Adjustment of share of Ti replaced by Hf to reach a chosen lattice parameter a for TiSi (Pnma)

At which share of Ti replaced by Hf the lattice parameter a of TiSi (Pnma) reaches 6.61 Å, within 0.01 Å, is determined below by a series of MACE-MPA-0 calculations in MACE. The available runs are restricted to the settings 0, 6.25, 12.5 and 25 %.

Starting at 0 %, the calculation returns 6.53 Å. Because the initial run was made at the extreme setting and its value was too low, the search could continue in one direction only. At 12.5 % the value is 6.61 Å. The result agrees with the target of 6.61 Å within the tolerance, so no further run is needed.